# Searching crystals that contain oxygen for a given electronic permittivity

Which of 11 crystals that contain oxygen has an electronic permittivity of 5.27, within 0.10? The electronic permittivity was calculated for one candidate at a time with PBEsol in VASP 6.6.1.

The minimum direct gap of each candidate is known from earlier calculations and is listed in the table below.

| candidate | structure | minimum direct gap (eV) |
|---|---|---|
| Ti2SnPbO6 | P4mm | 2.112 |
| LiHO | R3m | 4.726 |
| YScTaNbO8 | P2 | 3.904 |
| SrTi2SnO6 | P4mm | 2.122 |
| Ca2ZrTiO6 | Fm-3m | 2.448 |
| Hf3TiO8 | P-4m2 | 2.324 |
| Y2SO2 | P-3m1 | 3.240 |
| SrHfO3 | Imma | 4.064 |
| LaYO3 | R-3c | 4.275 |
| Nb2PbO6 | P-31m | 2.392 |
| MgZn2O3 | I-4m2 | 1.373 |

Earlier results for crystals that contain oxygen show that those with a larger minimum direct gap mostly have a lower electronic permittivity. This tendency guides the choice of the next candidate. Starting with Hf3TiO8, the result is 5.96. The next candidate is Y2SO2, selected for its larger minimum direct gap of 3.240 eV, since the previous value was too high. Its result is 5.23. The result falls within the tolerance, so this crystal is the one that was looked for, and the search ends after two runs.